## Finding the strain along [010] under uniaxial stress that gives CoNiSiGe (P2_1) its wanted volume per atom

The task: find the strain along [010] under uniaxial stress that gives CoNiSiGe (P2_1) a volume per atom of 11.594 Å³, within 0.006 Å³. We use PBEsol in the unnamed plane-wave code. Only the settings 0, +1, +2 and +3 % are available for a run, and the search stays within them.

A first run at 0 % returns 11.482 Å³.

So far the value is too low. We know that stretching a crystal usually gives it more volume. This points to +1 % as the next setting, and it yields 11.519 Å³.

From a straight line through the last two points, the target lies at about +3.0 %. The nearest setting, +3 %, gives 11.596 Å³.

This lies within the tolerance, so the search stops after three runs.